We want the thickness of a film with (10-10) faces at which the band gap of HgTe (wurtzite) comes to 0.632 eV, give or take 0.040 eV. Calculations with PBEsol in Quantum ESPRESSO 7.5 should tell us. We can run the calculations at 4, 8, 12 and 16 Å and at no other settings.

First up is 12 Å, giving 0.349 eV. Too low so far. One run is not enough to know which way to go, so a second one at 16 Å follows, giving 0.155 eV.

The step took us further from the target, so next is 8 Å, on the opposite side. It comes out at 0.650 eV. Done. At 8 Å the result is 0.650 eV, close enough to 0.632 eV, and it took three runs.